# A search of crystals of space group P4/mmm for a specified entropy at 298 K

Using PET-OMAD-S in UPET 0.3.1, we compute the entropy at 298 K of 8 crystals of space group P4/mmm one by one until a candidate reaches 18 J/(K·mol of atoms) within 1 J/(K·mol of atoms). The table below gives the mean nearest-neighbour distance of every candidate from earlier calculations.

```
candidate  mean nearest-neighbour distance (Å)
TiNbRu6                                  2.689
ScHfN2                                   2.230
AuPt                                     2.809
ScTiRu2                                  2.683
CuPt                                     2.630
AgPt                                     2.756
AgIr3                                    2.679
AlCuPt2                                  2.637
```

Among crystals of space group P4/mmm, earlier results indicate that the mean nearest-neighbour distance and the entropy at 298 K mostly rise together, with a larger mean nearest-neighbour distance pointing to a higher entropy at 298 K. This guides the search.

For AgPt, the first candidate, the calculation gives 40 J/(K·mol of atoms).

To bring the value down, we move to ScHfN2, which has a smaller mean nearest-neighbour distance (2.230 Å). Its result is 17 J/(K·mol of atoms).

The value matches the target of 18 J/(K·mol of atoms) within the tolerance, so this crystal ends the search after two runs.